Target formation energy: a search among crystals that contain aluminium

Which of 16 crystals that contain aluminium has a formation energy of -1.409 eV/atom, within 0.100 eV/atom? The formation energy is calculated for one candidate at a time, with LDA in Quantum ESPRESSO 7.5.

Earlier calculations give the mean nearest-neighbour distance for every candidate. These values are listed here.

| candidate | structure | mean nearest-neighbour distance (Å) |
|---|---|---|
| Al2O3 | C2/m | 1.7796 |
| ScAlGaN3 | P3m1 | 2.0884 |
| Al2CoCu | Heusler | 2.4734 |
| Al3SbP2 | P3m1 | 2.3952 |
| V2AlO4 | spinel | 1.8155 |
| Al3AsPN | P3m1 | 2.1434 |
| AlIr | CsCl type | 2.5727 |
| Zr3Al3NiCu2 | P-62m | 2.5334 |
| NbAl3 | I4/mmm | 2.6807 |
| Sc3AlIn2N6 | C2/m | 2.1482 |
| ScAlAu2 | Heusler | 2.7902 |
| TaAlCo2 | P4/mmm | 2.4738 |
| La2MnAlO6 | P4/mmm | 2.0284 |
| AlW | Cmme | 2.6511 |
| AlAs | zinc blende | 2.4404 |
| Al3GaTe4 | I-42m | 2.7845 |

Earlier results for crystals that contain aluminium show a trend. Those with a larger mean nearest-neighbour distance mostly have a higher formation energy. This guides the choice of the next candidate. First: Al3GaTe4. Result: -0.118 eV/atom. The result is above the target. Al3SbP2 has a smaller mean nearest-neighbour distance (2.3952 Å) and is tried next. It gives -0.382 eV/atom. That is too high. Next comes a crystal with a smaller mean nearest-neighbour distance: ScAlGaN3, at 2.0884 Å. It gives -1.370 eV/atom. This crystal fits. The search is complete after three runs.